Goal: a surface energy of 0.747 J/m² ± 0.060 J/m² among 12 films that contain gallium. Candidates are calculated one by one (MACE-MPA-0+D3(BJ), MACE 0.3.16).

Known mean nearest-neighbour distances of the candidates, from earlier calculations:

\begin{tabular}{lrrr}
\hline
candidate & crystal structure & film & mean nearest-neighbour distance (Å) \\
\hline
AlGaO3(0001) & R-3 & 4.5 Å & 1.817 \\
ScGaO3(100) & C2/m & 12.7 Å & 1.897 \\
Ga3SbP2(010) & Imm2 & 18.2 Å & 2.394 \\
Ga4CdSb4S(11-20) & R3m & 4.3 Å & 2.550 \\
Al2GaP3(010) & Imm2 & 11.6 Å & 2.337 \\
GaBiO3(001) & C2/m & 6.9 Å & 2.055 \\
GaIn2P3(010) & Imm2 & 18.2 Å & 2.437 \\
Al2Ga2GeO8(001) & C2/m & 22.9 Å & 1.838 \\
LaGaO3(11-20) & R-3c & 8.3 Å & 2.027 \\
Ga2InSbAs2(11-20) & P3m1 & 4.3 Å & 2.505 \\
Ga3AlN4(010) & Cm & 7.9 Å & 1.882 \\
Li3AlGa2O6(010) & C2/m & 8.6 Å & 1.946 \\
\hline
\end{tabular}

For films that contain gallium, earlier results link a larger mean nearest-neighbour distance mostly to a lower surface energy. The next candidate is picked accordingly. Start with Ga4CdSb4S(11-20): 0.537 J/m². Below the target, so a smaller mean nearest-neighbour distance is needed: GaIn2P3(010), at 2.437 Å, gives 0.848 J/m². Linear estimate from the last two results: mean nearest-neighbour distance about 2.474 Å. Closest remaining: Ga2InSbAs2(11-20) at 2.505 Å, result 0.598 J/m². The search closes without a find. Between 2.437 Å and 2.505 Å, where the results and the guiding rule put the mean nearest-neighbour distance of the wanted crystal, there is no untried candidate. Of all results, the one for GaIn2P3(010) came closest, at 0.848 J/m².